There are 13 crystals that contain lithium to choose from, and the one wanted has a mean nearest-neighbour distance of 2.0131 Å, to within 0.0400 Å. Its mean nearest-neighbour distance is found by calculations with PBE in Quantum ESPRESSO 7.5, done for one candidate after another.

The table below lists the known mean atomic mass for each of the candidates.

```
candidate   structure  mean atomic mass (u)
Li2NiP2O7        Imma                    21
LiC              Immm                     9
LiInS          P4/mmm                    51
CsLi3O2         P-3m1                    31
LiVNiO4          Cmcm                    26
Li2Ag          P6/mmm                    41
LiIn2Ir       Heusler                   107
Na2LiF3         P-3m1                    18
CsLiF2         P4/mmm                    44
Li4PbSe2I2     P4/mmm                    72
LiInCdNi        F-43m                    73
LiScCu2O4      P4/mmm                    30
CaLiVF6         P-31c                    24
```

Earlier results for crystals that contain lithium show that those with a higher mean atomic mass mostly also have a larger mean nearest-neighbour distance. This was used to guide the choice of candidates.

Starting with CsLi3O2, the mean nearest-neighbour distance comes out as 2.0632 Å.

Since the result is above the target, a crystal with a lower mean atomic mass is chosen next. This is LiScCu2O4, whose mean atomic mass is 30 u, and it gives 2.0250 Å.

This is within the tolerance of the target, so this crystal is the one that was looked for.